## Matching a chosen formation energy among crystals of 5 elements: a worked exercise

Problem: which of 12 crystals of 5 elements has a formation energy of −2.1444 eV/atom, within 0.1000 eV/atom? We calculate the formation energy one candidate at a time, with PBE in GPAW. The following table lists the mean atomic mass of each candidate, which is known beforehand.

```
candidate,structure,mean atomic mass (u)
RbKMg4As2S2,C222,44
Al4In4Sb4As3P,R3m,82
Ca2Cd2SbAsI2,Fmm2,94
ZrHf2TiC2N2,P3m1,69
Sr3CaLiGaAs4,Cm,68
Mg3Sn2PbSe3S3,Cm,71
Li2In2Sn2Sb3As,Fmm2,92
BaSrTiVO6,Pmmm,42
LaScTiSnO6,F-43m,45
HfTa2NbV2C4,Pm,78
BaCaYBiO6,F-43m,57
SrCaHfTiO6,F-43m,45
```

Among crystals of 5 elements, a higher mean atomic mass mostly goes with a higher formation energy. This is known from earlier results. It helps us choose the next candidate.

The first candidate is Al4In4Sb4As3P. Its formation energy comes out as −0.2318 eV/atom. This is too high. So we choose a crystal with a lower mean atomic mass: LaScTiSnO6, with 45 u. It gives −2.7874 eV/atom. From the last two points, a straight line predicts a mean atomic mass of roughly 54 u. The nearest remaining crystal is BaCaYBiO6, with 57 u. It yields −2.3056 eV/atom. We are below the target. We therefore move to a higher mean atomic mass. The candidate Sr3CaLiGaAs4 has 68 u and gives −1.0031 eV/atom. Consider the range that the search rule and the earlier results allow. The wanted mean atomic mass lies between 57 u and 68 u. We check the untried candidates against this range. None of them falls inside it. The best result remains −2.3056 eV/atom, obtained for BaCaYBiO6.